### The biaxial strain in the (100) plane at which Zr2HfN3 (I4/mmm) reaches a chosen strain normal to the plane

We look for the biaxial strain in the (100) plane that brings the strain normal to the plane of Zr2HfN3 (I4/mmm) to 1.4 %, allowing a deviation of 0.1 %. The runs are PET-MAD-S 1.6 calculations carried out in UPET. Calculations are available only at -2, -1, +1 and +2 %, so the answer has to be chosen from among these settings.

We begin at +1 % and obtain -0.7 %. The result up to now is too low. It is known that a crystal that is stretched in a plane usually gets thinner across it, so the setting should be changed in that sense, and we therefore try -1 %, obtaining 0.7 %. Drawing a straight line through the last two results, we expect the target near -2.0 %. We therefore run at -2 %, the closest available setting, and obtain 1.5 %. Since this lies within the tolerance of the target value, we stop here, having made three runs in total.

The table below lists every run described above, in the order in which it was carried out.

| strain (%) | normal strain (%) |
|---|---|
| 1 | -0.7 |
| -1 | 0.7 |
| -2 | 1.5 |